Candidates among crystals of space group Pa-3 with a prescribed minimum optical phonon frequency

To find a crystal with a minimum optical phonon frequency of 54.27 cm⁻¹ (tolerance 5.00 cm⁻¹) among 14 crystals of space group Pa-3, we calculated candidates individually with PET-OMAD-S in UPET 0.3.1.

Earlier calculations provide the volume per atom for every candidate, as given below.

| candidate | volume per atom (Å³) |
|---|---|
| AuSb2 | 24.755 |
| FeSe2 | 15.321 |
| CuBr | 19.361 |
| SnO2 | 11.121 |
| CoSe2 | 15.647 |
| GaSb | 26.020 |
| RuS2 | 14.467 |
| PdAs2 | 17.939 |
| RuTe2 | 21.810 |
| MgTe2 | 28.551 |
| RuSe2 | 17.235 |
| FeS2 | 12.587 |
| NiSe2 | 16.508 |
| NiP2 | 13.129 |

Earlier results for crystals of space group Pa-3 show that those with a larger volume per atom mostly have a lower minimum optical phonon frequency, and this trend guided the choice of candidates.

With NiSe2 as the first candidate, the minimum optical phonon frequency is 96.04 cm⁻¹.

With the value above the target, we turned to RuTe2, whose volume per atom is larger at 21.810 Å³, giving 90.94 cm⁻¹.

Next, GaSb was chosen for its larger volume per atom of 26.020 Å³, since the previous value was too high. It yields 51.12 cm⁻¹.

No other candidates were needed, because this crystal meets the target of 54.27 cm⁻¹ within the tolerance.